Among 14 crystals of two elements, one is sought whose effective hole mass lies within 0.05 mₑ of 0.79 mₑ. The effective hole mass is obtained candidate by candidate from PBEsol calculations in VASP.

For each candidate, the band gap has already been calculated. The values are as follows.

```
candidate	structure	band gap (eV)
SrO	rock salt	3.152
Si9Ge	R3m	0.420
Na3P	P6_3/mmc	0.442
PtN2	Pa-3	1.613
SiS2	C222_1	2.523
GeO2	Pbcn	1.900
Si3Ge2	R3m	0.315
AlH3	R-3c	2.387
MgSe2	Pa-3	1.606
B2Se3	P3_121	1.498
Ga3Ru	P4_2/mnm	0.319
BaSe	CsCl type	1.107
InF	rock salt	0.656
NaSb	P2_1/c	0.359
```

Among crystals of two elements, a larger band gap has mostly gone with a larger effective hole mass in earlier results, and the choice is guided by this. The first calculation, for MgSe2, yields 0.71 mₑ. The result falls short of the target. The next candidate is therefore GeO2, whose band gap is larger at 1.900 eV, and it yields 0.82 mₑ. That result is within the tolerance, and this crystal is therefore the one sought.